Screening crystals that contain germanium for a chosen band gap

We search 13 crystals that contain germanium for one with a band gap of 2.631 eV, within 0.100 eV. Each candidate is calculated separately with LDA in SIESTA 5.4.2. Before the calculations, the structures were relaxed with PBE. The table lists the known mean atomic mass of every candidate.

| candidate | structure | mean atomic mass (u) |
|---|---|---|
| SiGe9 | R3m | 68.2 |
| SiGe3N4O2 | P1 | 33.4 |
| TiCo6Si3Ge3 | P3m1 | 54.1 |
| ZrHfSiGeO8 | P2 | 41.5 |
| SiGeO4 | P2_12_12 | 27.5 |
| HfTiGe2O8 | I-4m2 | 41.6 |
| In2GeTe2S2 | Imm2 | 88.8 |
| Ge6Sn3Te3Se4S2 | Cm | 86.4 |
| HfCd2GeO6 | R3 | 57.2 |
| GeSn2C | P3m1 | 80.5 |
| MgCo4Ge | P-6m2 | 55.4 |
| Si3Ge3SnC | Cm | 54.1 |
| GeO2 | P6_422 | 34.9 |

We use a trend from earlier results for crystals that contain germanium: where the mean atomic mass is higher, the band gap is mostly smaller. The first candidate is MgCo4Ge. Its band gap comes out as 0.000 eV. Below target. SiGeO4 has a lower mean atomic mass, 27.5 u, and gives 2.665 eV. This is the crystal we wanted. We stop here.